The target is a density of 11.120 g/cm³ for TaWMoP3 (Amm2), within 0.040 g/cm³, and the setting to be found is the share of P replaced by As. All runs use SevenNet-l3i5 in SevenNet. Calculations can be run only at the following settings: 0, 33.3, 66.7, 83.3 and 100 %.

The search begins at 100 %. The result is 11.199 g/cm³. The starting setting sat at the edge of what is available, and the value it produced is too high. That leaves only settings on one side. Running 66.7 % next gives 10.841 g/cm³. With the target between the results at 66.7 % and 100 %, the run at 83.3 % comes next and gives 10.975 g/cm³. The search ends without a setting inside the tolerance. Settings 83.3 % and 100 % are neighbours, and their results bracket 11.120 g/cm³ without either falling within range. Of the two, 100 % comes closest with 11.199 g/cm³. Interpolating linearly between them puts the target at about 94 %.